# Dependence of the net spin moment per atom of MnBi (NiAs type) on biaxial strain in the (11-20) plane

At which biaxial strain in the (11-20) plane does the net spin moment per atom of MnBi (NiAs type) come to 1.45 μB, within a tolerance of 0.01 μB? This is established through calculations with LDA using VASP. For this purpose, computations are limited to the values -2.25, -1.5, -0.75 and 0 %.

The first run, at 0 %, gives 1.50 μB. Because the initial run employed an extreme setting and its result exceeded the target, the search can continue in one direction only. The setting -0.75 % is taken next and yields 1.47 μB. A straight line through the last two runs reaches the target at about -1.25 %. The nearest available setting is -1.5 %, which gives 1.44 μB. This agrees with the target within the tolerance, so no further calculation is required.